Using Quantum ESPRESSO and PBEsol, we search for the strain along [001] under uniaxial stress at which ScAl2GaN4 (P4mm) reaches an elastic constant C33 of 304.90 GPa within 7.00 GPa. Calculations are available only at the following settings: -1, 0, +1 and +2 %.

We begin at 0 % and obtain 392.65 GPa. Because the result is too high and one run gives no direction, we add a run at −1 %, which yields 437.63 GPa.

Fitting a straight line to the last two results puts the target at roughly +2.0 %. Running at +2 %, the nearest setting, gives 303.80 GPa. We have reached the target of 304.90 GPa within the tolerance, so we stop.